Which of 13 crystals that contain cadmium has a band gap of 0.321 eV within 0.060 eV? Candidates are calculated one after the other with LDA in CP2K. All calculations used geometries relaxed beforehand with r2SCAN. The following table lists the candidates with their mean atomic masses, which are known beforehand.

| candidate | structure | mean atomic mass (u) |
|---|---|---|
| CdSO4 | Cmcm | 35 |
| Cd5Te2Se3 | R3m | 105 |
| ZnCd2O3 | P-3m1 | 56 |
| Zn3CdTe2Se2 | Pm | 90 |
| Cd2Cu4Si2TeSe7 | Cm | 76 |
| CdHg4Te5 | I-4m2 | 155 |
| RbCdCO3F | P-6m2 | 40 |
| Cd6TeS5 | C2 | 80 |
| Cd2SnO4 | Pbam | 58 |
| CdCu2GeTe4 | I-42m | 103 |
| CdCu2SiTe4 | I-42m | 97 |
| Zn2Cd4Se5S | P3m1 | 84 |
| Zn7CdO8 | P3m1 | 44 |

The selection uses a trend from earlier results for crystals that contain cadmium: where the mean atomic mass is higher, the band gap is mostly smaller.

For Cd2Cu4Si2TeSe7, the first candidate, the calculated band gap is 0.000 eV.

Since the value is below the target, Cd2SnO4 is chosen next for its lower mean atomic mass of 58 u. It yields 0.324 eV.

The crystal therefore matches the target, and no further candidates are needed.